Finding the pressure that gives H11C19 (P2_1/c) a chosen density

At which pressure does the density of H11C19 (P2_1/c) reach 1.327 g/cm³, within 0.009 g/cm³? Calculations with PET-MAD-S 1.6+D3(BJ) in UPET answer this. We are restricted to the settings 0, 0.5, 1 and 2 GPa, since these are the only ones for which calculations can be run.

The search starts at 0 GPa, where the calculation gives 1.272 g/cm³. It helps here to recall that pressure raises the density. The value obtained so far is too low, so the next run uses 1 GPa, on the side this indicates, and yields 1.381 g/cm³. The last two runs, joined by a straight line, point to roughly 0.50 GPa. At 0.5 GPa, the nearest available setting, the result is 1.333 g/cm³. The target of 1.327 g/cm³ is thus met within the tolerance, and the search ends.